**Finding a crystal with a target refractive index at 589 nm with excitons among crystals that contain sulfur**

We look for a refractive index at 589 nm with excitons of 2.18, within 0.02, among 13 crystals that contain sulfur, calculating one candidate at a time with HSE06+BSE in VASP 6.6.1. The structures used here come from an earlier relaxation with r2SCAN, a different method. This table lists the known mean atomic mass of each candidate.

```
candidate	mean atomic mass (u)
LiAlS2 (I-42d)	24.5
MgSO4 (Cmcm)	20.1
YAgS2 (P3m1)	65.2
Sr3SeS2 (P-3m1)	67.7
NaGaS2 (I-42d)	39.2
Zn3CdS4 (P-43m)	54.6
Ba3SeS2 (P-3m1)	92.5
Mg2SeS (P-4m2)	39.9
Mg2SeS (R-3m)	39.9
SiS2 (P3_221)	30.7
NaAlS2 (I-42d)	28.5
Mg3SeS2 (Cmcm)	36.0
MgZnS2 (R3m)	38.5
```

Earlier results for crystals that contain sulfur show that those with a higher mean atomic mass mostly have a higher refractive index at 589 nm with excitons. We use this to guide the choice.

1. The calculation for Ba3SeS2, the first candidate, gives 2.50.
2. That is too high, so the next crystal should have a lower mean atomic mass: Sr3SeS2, with 67.7 u. It gives 2.43.
3. This lies above the target. A crystal with a lower mean atomic mass comes next, namely Zn3CdS4 (54.6 u), and the result is 2.57.
4. Against the rule of thumb, Zn3CdS4 took us away from the target. The mean atomic mass alone does not decide the result, so the search goes on. Since the value is too high, the next candidate has a lower mean atomic mass: LiAlS2 with 24.5 u, giving 2.20.

So this is the crystal we wanted, found after four runs.